At which pressure the density of ScAl2BiO6 (I-42m) reaches 6.935 g/cm³, within 0.010 g/cm³, is determined below by a series of PBEsol calculations in VASP. The available runs are restricted to the settings 0, 2, 4 and 8 GPa.

A first calculation at 0 GPa gives 6.694 g/cm³. As the current value is too low and pressure raises the density, the search moves to 4 GPa. The result there is 6.822 g/cm³.

Drawing a straight line through the two most recent results gives about 7.5 GPa for the target. The run at 8 GPa, the nearest available setting, gives 6.942 g/cm³. This lies within the tolerance, and the search is complete after three runs.